Finding the share of Hf replaced by Zr that gives Hf3N4 (Fd-3m) the wanted density

The question is simple to state: what share of Hf replaced by Zr gives Hf3N4 (Fd-3m) a density of 9.8 g/cm³, to within 0.3 g/cm³? Calculations with PBEsol in VASP provide the answer. For this question, I am limited to 0, 16.7, 50, 83.3 and 100 %.

The first run, at 50 %, gives 8.3 g/cm³. This falls short of the target. To learn which way the value moves, I need a second run, and at 83.3 % I get 6.6 g/cm³. If I draw a straight line through the last two results, it meets the target near 21 %. I run the closest available setting, 16.7 %, and obtain 10.0 g/cm³. This is within the tolerance, so the search ends here.

I collect every run described above in the following table, in the order in which they were made.

\begin{tabular}{lr}
\hline
share replaced (\%) & density (g/cm³) \\
\hline
50 & 8.3 \\
83.3 & 6.6 \\
16.7 & 10.0 \\
\hline
\end{tabular}